# Searching crystals of four elements for a set formation energy

We searched 14 crystals of four elements for a formation energy of -2.6917 eV/atom within 0.0700 eV/atom, running PBEsol in the unnamed code on one candidate at a time. The table below lists the mean nearest-neighbour distance of each candidate from earlier calculations.

| candidate | structure | mean nearest-neighbour distance (Å) |
|---|---|---|
| Ta2V2C3N | Fmm2 | 2.139 |
| CaMg2Hg3O6 | C2/m | 2.023 |
| Li5TiAs2N | P4/mmm | 2.192 |
| CrAg6GeS8 | Pm | 2.276 |
| TiGa2InSb4 | Pmm2 | 2.686 |
| Sr2Mg3InAg2 | I4mm | 3.037 |
| Sr2AgSbO6 | I4/m | 2.113 |
| Ca2Eu2As2O | Cmm2 | 2.586 |
| Zr2V2SiGe | P4mm | 2.603 |
| CuHgPb2O4 | P4/mmm | 2.100 |
| La2MnZnO6 | R-3 | 2.006 |
| Ga2Pd3PtGe2 | Pm | 2.492 |
| ZrTa2NbSi2 | Fmm2 | 2.624 |
| Al3BAsP3 | Pmm2 | 2.264 |

Among crystals of four elements, earlier results had shown that the formation energy was mostly higher where the mean nearest-neighbour distance was larger. We used this to pick candidates. The formation energy of CaMg2Hg3O6, the first candidate, was -1.6477 eV/atom. The value exceeded the target, so we moved to a smaller mean nearest-neighbour distance and took La2MnZnO6 (2.006 Å), which gave -2.6609 eV/atom. This was the crystal being looked for, and the search ended there.